Among 12 crystals that contain phosphorus, we look for one whose Debye temperature is 337 K, allowing 6 K. Each candidate's Debye temperature is calculated in turn using PET-MAD-S 1.6 in UPET.

The mean atomic mass is already known for every candidate and is listed below:

```
candidate,structure,mean atomic mass (u)
Al2In4As5P,P3m1,76.57
Al3GaSb3P,Cm,68.37
AlGaInSb2P,C222_1,81.00
Al2In4SbAs3P2,P1,76.81
Al3InSb2P2,Fmm2,62.65
Ga4InSb3P2,Imm2,82.09
AlIn4BAs5P,Cm,75.22
Li4Zn4Sb3P,P-43m,57.13
Al2InAsP4,P3m1,45.95
GaB5P6,P31m,25.80
NaSnP,P6_3mc,57.56
Nb4P4Se3S,C2,63.71
```

To decide which candidate to try, we rely on earlier results for crystals that contain phosphorus, in which those with a higher mean atomic mass mostly have a lower Debye temperature. The search starts with GaB5P6, for which the result is 859 K. Since the result is above the target, we turn to a crystal with a higher mean atomic mass, namely Al2In4SbAs3P2 (76.81 u). It gives 278 K. A straight line through the last two results puts the target at a mean atomic mass of about 71.63 u. Of the candidates left, Al3GaSb3P comes nearest with 68.37 u, and it gives 302 K. Taking the last two results as points on a straight line places the target at a mean atomic mass near 56.06 u. With 57.13 u, Li4Zn4Sb3P is the nearest remaining candidate. It gives 326 K. As this falls short, the next choice is Al2InAsP4, whose mean atomic mass of 45.95 u is lower, and its result is 337 K. This is the crystal we were looking for, so the search ends here after five runs.